The target is a density of 5.47 g/cm³ for Ga2O3 (C2/m), with a tolerance of 0.01 g/cm³. The strain along [100] under uniaxial stress is varied between runs, each calculated with GFN1-xTB in tblite 0.8.0. At settings other than 0, +1.5, +3 and +4.5 %, no runs could be done.

A first run is made at 0 %. It gives 5.57 g/cm³.

It is known that stretching a crystal usually lowers its density. With the current value too high, the search therefore moves to +1.5 %, where the result is 5.54 g/cm³.

A linear estimate from the last two results places the target near +5.0 %. The run is made at +4.5 %, the closest available setting, and yields 5.47 g/cm³.

Since this value satisfies the tolerance, the search terminates after three runs.